This section determines the strain along [0001] under uniaxial stress at which the volume per atom of Sc3AlO6 (R3) reaches 11.04 Å³, within 0.02 Å³, using rigid-ion Morse calculations in LAMMPS. Calculations are available only at the settings -3, -1.5, 0, +1.5 and +3 %.

Starting at 0 %, the calculation returns 10.90 Å³.

It is known that stretching a crystal usually gives it more volume. As the result so far is too low, the search moves to +1.5 %, where the value is 10.97 Å³.

A straight line through the last two runs reaches the target at about +3.0 %. The nearest available setting is +3 %, which gives 11.05 Å³.

This satisfies the tolerance, which concludes the search.